I looked for the biaxial strain in the (0001) plane that gives BiSbTeSe2 (R3m) a volume per atom of 28.363 Å³, allowing 0.040 Å³ either way. The calculations use LDA in CP2K. The available runs cover -1.5, -0.75, 0, +0.75 and +1.5 % and nothing in between.

My first calculation is at 0 %. It gives 28.167 Å³. At this point the value was too low, and it is known that stretching a crystal usually gives it more volume. Following that, I tried +1.5 %, which gave 28.556 Å³. Drawing a straight line through the last two results puts the target at about +0.76 %. At +0.75 %, the nearest setting I can use, the result is 28.364 Å³. This result meets the target within the tolerance, and three runs were enough.